What we set out to find was the biaxial strain in the (001) plane that brought the volume per atom of ZnO (zinc blende) to 12.050 Å³ within 0.010 Å³, using PET-OMat-S+D3(BJ) calculations in UPET. Only the settings -1.2, 0, +1.2 and +2.4 % are admissible for the calculations.

At 0 %, the starting point, the calculation gave 12.125 Å³. At this point the value was too high. We knew that stretching a crystal usually gives it more volume, so we moved to -1.2 %, which gave 12.049 Å³. That landed within the tolerance, which ended the search. Between the runs, an interpolation put exactly 12.050 Å³ at roughly -1.18 %.